This entry records a search among 11 crystals of space group P4/mmm that contain tin for one with a Debye temperature of 382.6 K, within 10.0 K. Candidates are calculated one after another with PBE, using GPAW. Each candidate's mean nearest-neighbour distance is already known from earlier work and is given in the table below.

```
candidate,mean nearest-neighbour distance (Å)
LaPt2Sn,3.056
Ba2ZrSnO6,2.263
SnPbTe2,3.239
CsRbSn2Br6,3.177
CaSnTe2,3.199
SrTi2SnO6,2.134
LaSn2Pb,3.440
Mg4SiSn,2.820
SnPb3Te4,3.241
Sn2TeS,3.076
CuSnPF,2.266
```

Among crystals of space group P4/mmm that contain tin, a larger mean nearest-neighbour distance has mostly gone with a lower Debye temperature in earlier results. The search uses this to pick the next candidate. The first calculation, for Sn2TeS, gives a Debye temperature of 235.7 K. Too low, so Mg4SiSn is chosen next for its smaller mean nearest-neighbour distance of 2.820 Å. Its result is 387.1 K. That matches the target of 382.6 K, and the search stops after two runs.